We search 10 crystals that contain arsenic for a band gap of 0.218 eV, allowing 0.030 eV. The candidates are calculated one after another with PBE+D3, using SIESTA 5.4.2. Before these calculations, the structures had been relaxed with PBEsol. Each candidate's mean atomic mass is already available, as the table shows.

| candidate | mean atomic mass (u) |
|---|---|
| Al8AsP7 (Cm) | 31.72 |
| AlGaSbAs (Pmm2) | 73.35 |
| Al3BAs4 (P3m1) | 48.93 |
| Ga8AsP7 (Cm) | 53.10 |
| Al6GaBAs8 (P3m1) | 52.61 |
| Ga5SbAs4 (Cm) | 77.01 |
| Ga6Sb3As2P (Cm) | 80.37 |
| In8AsP7 (Cm) | 75.64 |
| GaInAs2 (P3m1) | 83.60 |
| Al5GaAs6 (Pmm2) | 54.51 |

Among crystals that contain arsenic, a higher mean atomic mass mostly goes with a smaller band gap, according to earlier results. We use this to choose the next candidate. For the first candidate, Al3BAs4, the calculation gives 0.340 eV. Since the value is too high, we choose Al5GaAs6, whose mean atomic mass is higher, at 54.51 u. Its result is 1.513 eV. This runs against the rule of thumb: Al5GaAs6 takes us further from the target. Other factors besides the mean atomic mass play a part, so the search goes on. To bring the value down, we pick a crystal whose mean atomic mass is higher: Ga6Sb3As2P, at 80.37 u. The result is 0.000 eV. The linear estimate from the last two results is a mean atomic mass of about 76.64 u. Of the crystals left, Ga5SbAs4, at 77.01 u, is nearest, and it gives 0.238 eV. Its value matches the target of 0.218 eV within the tolerance, and the search stops after four runs.